Matching a target longitudinal speed of sound among crystals that contain iridium

The longitudinal speed of sound of 11 crystals that contain iridium is not yet known. One with 5.170 km/s, within 0.060 km/s, is wanted. They are calculated one at a time with PET-OMat-S in UPET 0.3.1.

Known beforehand is the mean atomic mass of every candidate:

\begin{tabular}{lr}
\hline
candidate & mean atomic mass (u) \\
\hline
PtIrSi2 (Pm) & 110.9 \\
NiIrGe2 (Pmc2\_1) & 99.0 \\
PtIrSi (half-Heusler) & 138.5 \\
Co4NiCu2Ir (P2/m) & 76.7 \\
Cu2AgIr (Pmm2) & 106.8 \\
SrIrAs (P6\_3/mmc) & 118.3 \\
Al6CoPtIr4 (P4/mmm) & 98.7 \\
IrRuW2O8 (Cmm2) & 65.7 \\
Mn3PdIrMo3 (Pm) & 93.9 \\
Al2CoIr (Heusler) & 76.3 \\
NiIrSi4 (R-3m) & 60.5 \\
\hline
\end{tabular}

Among crystals that contain iridium, those with a higher mean atomic mass mostly have a lower longitudinal speed of sound. Earlier results show this. The search uses it. PtIrSi goes first and gives 4.731 km/s. This is below the target. A candidate with a lower mean atomic mass is needed, and SrIrAs (118.3 u) is chosen. It gives 3.736 km/s. This is a step away from the target, contrary to the rule of thumb. The mean atomic mass of SrIrAs did not predict it well. The search continues. Since the result is too low, IrRuW2O8 is chosen next for its lower mean atomic mass of 65.7 u. Its calculated value is 6.177 km/s. A linear estimate from the last two results gives a mean atomic mass of about 87.4 u. The nearest remaining candidate is Mn3PdIrMo3, with 93.9 u. Its result is 5.205 km/s. This crystal is the one sought. No further candidates need checking.